InP (zinc blende): setting the shortest interatomic distance by adjusting the pressure

The question was at which pressure the shortest interatomic distance of InP (zinc blende) reaches 2.390 Å, to within 0.010 Å. I've tried to answer it with r2SCAN calculations in the unnamed code. The calculations can only be run at -2, -1, 0, 0.9, 2.1, 4.5, 9, 15, 22.5 and 30 GPa.

Starting at 0 GPa, I obtained 2.558 Å. Because pressure usually brings the atoms closer together, a value that is too high tells you which side of the range to search. I therefore went to 2.1 GPa and got 2.533 Å. A linear estimate from the last two points puts the target at roughly 14.11 GPa, so the next run was at 15 GPa, the closest available setting, giving 2.429 Å. Going by a straight line through the two most recent runs, the target should lie near 19.84 GPa. I used the nearest available setting, 22.5 GPa, which gave 2.387 Å. That falls within the tolerance, so no further runs were needed.